We searched for the pressure at which the density of Al4Sb2AsP (Pm) equals 3.70 g/cm³ to within 0.02 g/cm³. All runs used PBE as implemented in VASP 6.6.1. The calculations are limited to 0, 1.5, 3 and 4.5 GPa.

The first run, at 0 GPa, gave 3.67 g/cm³. So far the result is too low. It is known that pressure raises the density. The search therefore moves to 1.5 GPa. There the value is 3.76 g/cm³. The search ends without a suitable setting. The neighbouring settings 0 GPa and 1.5 GPa bracket the target of 3.70 g/cm³. Both results lie outside the tolerance. The nearer result is 3.67 g/cm³, obtained at 0 GPa. Linear interpolation places the target at about 0.5 GPa.